Which of 10 crystals of space group P-62m that contain boron has a lattice parameter a of 6.782 Å, within 0.040 Å? Calculations with PET-OMat-S in UPET answer this, one candidate at a time.

Each candidate's mean atomic mass is known beforehand, as the following table shows.

| candidate | mean atomic mass (u) |
|---|---|
| NbRuB | 68.3 |
| NbFeB | 53.2 |
| TiCrB | 36.9 |
| NbMnB | 52.9 |
| Zr6SiSnB | 78.3 |
| Ti6Si2B | 39.4 |
| Cs3NbAl2B3 | 64.2 |
| Ti6Sn2B | 59.5 |
| Ni6Si2B | 46.6 |
| Ta6Si2B | 128.1 |

The candidates are chosen with a rule drawn from earlier results for crystals of space group P-62m that contain boron, in which those with a higher mean atomic mass have mostly shown a larger lattice parameter a. A first calculation, for TiCrB, gives 6.053 Å. The value is below the target, and the next candidate is therefore Zr6SiSnB, whose mean atomic mass of 78.3 u is higher. Its result is 7.480 Å. The last two results, read as a straight line, place the target at a mean atomic mass of about 58.0 u. This points to Ti6Sn2B, the nearest of the remaining candidates at 59.5 u, which gives 7.161 Å. Joining the last two results by a straight line suggests a mean atomic mass of about 37.2 u for the target. Among the crystals not yet calculated, Ti6Si2B, with 39.4 u, lies nearest, and its result is 6.778 Å. The value lies within the tolerance, so this is the crystal the search was meant to find.